### Finding the strain along [11-20] under uniaxial stress at which W2Mo2Te3Se5 (P3m1) reaches a target minimum direct gap

Goal: find the strain along [11-20] under uniaxial stress that gives W2Mo2Te3Se5 (P3m1) a minimum direct gap of 0.664 eV, to within 0.008 eV. Method: rev-vdW-DF2 in CP2K. Only -3, -2, -1 and 0 % can be used as settings.

First run: 0 %. Result: 0.613 eV.

As the first run was made at an end of the range and fell short, there is just one direction left to explore. Trying -1 % gives 0.667 eV.

The tolerance is met, and no further run is needed.

Interpolated between runs: 0.664 eV at about -0.94 %.